Search among crystals that contain cadmium for a target maximum zone-centre phonon frequency without LO shift

Among 12 crystals that contain cadmium, one with a maximum zone-centre phonon frequency without LO shift of 329.5 cm⁻¹ is sought. The tolerance is 7.0 cm⁻¹. Candidates are calculated one after another with WC in SIESTA 5.4.2. For each candidate, the volume per atom is already known from previous calculations. The table collects these values.

\begin{tabular}{lrr}
\hline
candidate & structure & volume per atom (Å³) \\
\hline
CaCd2As2 & P-3m1 & 23.6 \\
CdZnS2 & R3m & 22.2 \\
ZnCdTeSe & P3m1 & 28.6 \\
MgCdS2 & R3m & 24.1 \\
ZnCdO2 & P3m1 & 14.0 \\
CdHgSeS & P3m1 & 27.4 \\
LiCd & Fd-3m & 17.8 \\
Zn2CdP2 & P-42m & 19.3 \\
ZnCdSe2 & P3m1 & 25.6 \\
Cd2PbSe2S & P-3m1 & 23.6 \\
CdS & wurtzite & 24.5 \\
Cd3Te2Se & I4/mmm & 25.9 \\
\hline
\end{tabular}

Among crystals that contain cadmium, a larger volume per atom mostly goes with a lower maximum zone-centre phonon frequency without LO shift. The search uses this to pick candidates.

The search starts with Cd2PbSe2S. The result is 218.8 cm⁻¹. The target is higher than this. A smaller volume per atom is needed. Zn2CdP2, with 19.3 Å³, yields 345.5 cm⁻¹. Too high a value calls for a larger volume per atom. The next candidate is CdZnS2, at 22.2 Å³. The result is 327.6 cm⁻¹. This value is close enough to the target. No further crystal is checked.